Using the chgnet package with CHGNet 0.3.0, we search for the strain along [100] under uniaxial stress at which Al3Ni2Pt (Fmm2) reaches a volume per atom of 13.790 Å³, within 0.009 Å³. Calculations are available only at the following settings: -2.4, -1.2, 0, +1.2 and +2.4 %.

The first run, at 0 %, gives 13.695 Å³.

The value so far is too low. Since stretching a crystal usually gives it more volume, the next setting should lie on the side this indicates, so we try +1.2 %. It gives 13.736 Å³.

From a straight line through the two most recent results, the target lies at about +2.8 %. So the next run is at +2.4 %, the nearest available setting. It gives 13.789 Å³.

That is close enough to 13.790 Å³, and the search stops after three runs.